The question is at which biaxial strain in the (100) plane the band gap of CsClO3 (Pmn2_1) reaches 7.053 eV, within 0.007 eV. We answer it with HSE06@PBE calculations in GPAW. The structures weren't relaxed again. They had been relaxed with PBE before. We can only run the calculation at a fixed set of settings, namely 0, +1.5, +3 and +4.5 %.

At 0 %, the first calculation comes out at 6.971 eV.

So the opening run was at the edge of the range, and it gave too low a value. There is no room to go further out, which means every remaining candidate is on one side. We take +3 % next and get 7.055 eV.

Since this is within the tolerance of the target value, there is no need for another run.

If we interpolate between the runs, exactly 7.053 eV would come at about +2.93 %.